We have 16 crystals that contain tantalum and want the one whose Young's modulus is 205.3 GPa, within 10.0 GPa. Each candidate gets its own PET-MAD-S 1.6 calculation in UPET 0.3.1, one after another.

Here is the formation energy for each candidate, taken from earlier calculations:

```
candidate    structure  formation energy (eV/atom)
Hf3TaC4          P-43m                      -0.487
Ta3V7C6          P-62m                      -0.327
TaC          rock salt                      -0.730
ZrTa2SiC4         P3m1                      -0.190
ZrTa3Si4            Pm                      -0.604
Ta2Nb2PN3           C2                      -0.993
TaSi3Ge3C           Cm                       0.355
TaNb4C5           Amm2                      -0.340
Zr2Ta4WC7           Cm                      -0.717
HfTaW2N4            Cm                      -0.940
HfTa3C2           C2/m                      -0.726
TaNbAsP             Pm                      -0.891
Ta4C3N            Fmm2                      -0.592
TaNb5N6             Cm                      -1.337
TaRe2Mo           P2/m                      -0.100
Ti3TaZn2Si2       Cmcm                      -0.407
```

Among earlier results for crystals that contain tantalum, those with a higher formation energy mostly have a lower Young's modulus, so that is what guides the choice here.

1. The first calculation is for Ta3V7C6, and the result is 321.4 GPa.
2. The result is too high, so a crystal with a higher formation energy comes next: TaRe2Mo, with a formation energy of -0.100 eV/atom. It gives 208.8 GPa.

With that result, close to 205.3 GPa, this crystal is the one the search was looking for.